### The maximum zone-centre phonon frequency without LO shift of crystals of space group P3m1 and the selection of a candidate

The question was which of 11 crystals of space group P3m1 had a maximum zone-centre phonon frequency without LO shift of 299.2 cm⁻¹, within 10.0 cm⁻¹. The maximum zone-centre phonon frequency without LO shift was calculated with r2SCAN+D3(BJ) in the unnamed code, one candidate at a time.

Earlier calculations had already given the volume per atom for every candidate. These values are collected below.

```
candidate     volume per atom (Å³)
Ga3InSe4                     25.68
GaIn3Se3S                    27.55
Al4Se3S                      24.12
Zn2SeS                       20.80
SnSeS                        24.62
PTeI                         29.69
Nb3VC2                       13.16
AlAgO2                       10.56
W4TeS7                       18.77
MgZn3S4                      20.01
Cd4Hg2Te3Se3                 31.58
```

The selection was guided by earlier results for crystals of space group P3m1, in which the maximum zone-centre phonon frequency without LO shift was mostly lower where the volume per atom was larger. The first candidate was W4TeS7, whose maximum zone-centre phonon frequency without LO shift came out at 437.1 cm⁻¹. Since the result was too high, the search moved to SnSeS, a crystal with a larger volume per atom of 24.62 Å³. Its value was 318.9 cm⁻¹. A linear estimate from the last two results placed the target near a volume per atom of 25.59 Å³. The closest remaining candidate was Ga3InSe4, with 25.68 Å³, which gave 304.1 cm⁻¹. This crystal was therefore the one sought, and the search ended after three runs.